Finding the uniaxial strain along y that gives TiN (rock salt) a target volume per atom

Which uniaxial strain along y brings the volume per atom of TiN (rock salt) to 9.74 Å³, within 0.02 Å³? The answer is sought with PBEsol in the unnamed code. Calculations are available only at the following settings: 0, +0.73, +3.85 and +4.99 %.

A first calculation at +0.73 % yields 9.36 Å³.
The value so far is too low. Since stretching a crystal usually gives it more volume, the next run moves to +3.85 %, which gives 9.65 Å³.
The last two runs, joined by a straight line, point to about +4.82 %. The run at +4.99 %, the nearest setting, gives 9.75 Å³.
With this value inside the tolerance, no further runs are needed.